**On the biaxial strain in the (0001) plane required for a given in-plane stress of BaAlGeH (P3m1)**

The aim was an in-plane stress of −3.057 GPa for BaAlGeH (P3m1), to within 0.300 GPa, by adjusting the biaxial strain in the (0001) plane. The calculations used r2SCAN in VASP. The available settings are limited to -2, -1, +1 and +2 %, so the answer has to be taken from among these.

At +2 %, the calculation gives 2.590 GPa. At this point the result is too high. It is known that more stretching needs more tensile stress, so the search moves to +1 %. This gives 1.363 GPa. A straight line through the last two runs reaches the target at about −2.6 %. The nearest available setting is −2 %, which gave −3.020 GPa. That is close enough to the target of −3.057 GPa, and the search concludes after three runs.